Screening crystals of space group Pmm2 for a target band gap

Search among 10 crystals of space group Pmm2 for a band gap of 0.61 eV, within 0.10 eV. Method: LAK in VASP 6.6.1, one candidate per run.

Earlier calculations give the following values of mean nearest-neighbour distance for the candidates.

| candidate | mean nearest-neighbour distance (Å) |
|---|---|
| Al4As3P | 2.435 |
| KYSO | 2.430 |
| CdPbSeS | 2.711 |
| CaPbPBr | 2.763 |
| ZrSn2Pb3O9 | 2.154 |
| Al4SbAs3 | 2.513 |
| TiSnPb2O6 | 2.075 |
| Hf5W3Si6Ge2 | 2.635 |
| MgCdSeS | 2.530 |
| BaSn2PbO6 | 2.197 |

For crystals of space group Pmm2, earlier results indicate that band gaps mostly fall as mean nearest-neighbour distances rise. Candidates are chosen accordingly. Starting with Al4As3P, the calculation gives 2.05 eV. A candidate with a larger mean nearest-neighbour distance should bring the value down. The next one is CaPbPBr, whose mean nearest-neighbour distance is 2.763 Å, and it gives 0.19 eV. Linear estimate: target at mean nearest-neighbour distance ≈ 2.689 Å. The closest remaining candidate, CdPbSeS at 2.711 Å, gives 1.35 eV. No remaining candidate has a mean nearest-neighbour distance between 2.711 Å and 2.763 Å, the range implied by the results so far and by the search rule. The search therefore ends without a match. Closest value: 0.19 eV, for CaPbPBr.